Task: determine the pressure for which the band gap of Li2Nb4O11 (C2/m) equals 2.604 eV to within 0.009 eV, using PBE+D3(BJ) calculations in VASP 6.6.1. We may carry out runs at 0, 3, 6, 9 and 12 GPa and at no intermediate or additional settings.

The first run, at 0 GPa, gives 2.679 eV.

The first run, at the outermost setting, gave a value that is too high. With that, the search can only move in one direction. Next comes 3 GPa, with a result of 2.639 eV.

A straight line through the two latest results meets the target near 5.6 GPa, so the next run is at 6 GPa: 2.600 eV.

The result agrees with the target of 2.604 eV within the tolerance, so no further runs are needed.